Our aim was to identify, among 14 crystals of space group C2/c, a crystal with a band gap of 4.1 eV to within 0.2 eV. Each candidate's band gap was calculated in turn with r2SCAN in VASP 6.6.1.

The formation energy of each candidate is known from earlier calculations and is listed in the table below.

| candidate | formation energy (eV/atom) |
|---|---|
| PtP2 | −0.68 |
| LuYSi2O7 | −3.54 |
| LuScSi2O7 | −3.49 |
| SrCa2Te3 | −1.95 |
| YSc2N3 | −2.10 |
| LaYSi2O7 | −3.50 |
| MgTi2ZnO6 | −2.88 |
| LiNbSe3 | −0.92 |
| GaCuW2O8 | −2.04 |
| CsAlS2 | −1.57 |
| Mg3Al2N4 | −1.20 |
| NiSi | −0.28 |
| NaSbO2 | −1.68 |
| Na3BS3 | −1.15 |

For crystals of space group C2/c, previous results indicate that the band gap tends to be smaller where the formation energy is higher, and the choice of the next candidate followed this trend.

1. For Mg3Al2N4, the first candidate, the band gap turned out to be 3.5 eV.
2. The result was too low. We therefore chose a candidate with a lower formation energy, CsAlS2 with −1.57 eV/atom, and obtained 4.1 eV.

The search therefore stopped with this crystal as the one being looked for.